Finding the biaxial strain in the (001) plane at which TiO2 (I4_1/amd) reaches a wanted maximum zone-centre phonon frequency without LO shift

We look for the biaxial strain in the (001) plane at which TiO2 (I4_1/amd) has a maximum zone-centre phonon frequency without LO shift of 571.5 cm⁻¹ (to within 6.0 cm⁻¹), using PBEsol in VASP 6.6.1. Runs can be performed at -3, -1.5, 0, +1.5 and +3 %, but not at any intermediate setting.

A first run at -1.5 % gives 657.0 cm⁻¹. That is above the target. A second run, at -3 %, gives 691.8 cm⁻¹ and shows the direction.

The last two runs suggest, on a straight line, a setting of about +2.2 %. We use +1.5 % and get 585.6 cm⁻¹. Not far enough yet. Continuing to +3 % gives 555.6 cm⁻¹. Between the neighbouring settings +1.5 % and +3 % the result passes through 571.5 cm⁻¹, yet neither run falls within the tolerance. Of the two, +1.5 % is closer, giving 585.6 cm⁻¹. Interpolating linearly, we expect the target at roughly +2.2 %.

All the runs described above appear in the following table, in the order in which they were made.

| strain (%) | max. phonon at Γ, no LO shift (cm⁻¹) |
|---|---|
| -1.5 | 657.0 |
| -3 | 691.8 |
| 1.5 | 585.6 |
| 3 | 555.6 |